## Finding the biaxial strain in the (001) plane that gives NaLiFe2P2 (P4mm) the right volume per atom

The aim here is to find the biaxial strain in the (001) plane at which the volume per atom of NaLiFe2P2 (P4mm) reaches 14.76 Å³, within 0.01 Å³. Calculations with PBEsol in GPAW provide the answer. Because runs can only be performed at -1, -0.5, 0, +0.5 and +1 %, the question comes down to choosing among these settings.

The search begins at -0.5 %, where the result is 14.73 Å³. So far the result is too low. Physics offers a guide here: stretching a crystal usually gives it more volume. Following that hint, the next run uses +0.5 % and yields 14.87 Å³. Since the results at -0.5 % and +0.5 % bracket the target, the search moves to 0 %, in between them, and obtains 14.80 Å³. The search closes without a match. The target of 14.76 Å³ lies between the results for -0.5 % and 0 %, two adjacent settings, but both miss by more than the tolerance allows. Of the pair, -0.5 % comes nearest with 14.73 Å³. Interpolating linearly between them puts the target at about -0.29 %.